At which biaxial strain in the (0001) plane does the minimum direct gap of Na2BiSbO6 (R3) reach 2.86 eV, within 0.02 eV? We answer this with HSE06@PBE calculations in GPAW. Before the calculations, each structure was relaxed using PBE. The choice of settings is limited to -1, 0, +1 and +2 %.

A first run at 0 % returns 3.00 eV. This is too high, and one run does not show which way to go. A second run at -1 % gives 3.12 eV. A straight line through the last two runs reaches the target at about +1.2 %. The nearest available setting is +1 %, which gives 2.85 eV. The result lies within the tolerance, and the target of 2.86 eV is met after three runs.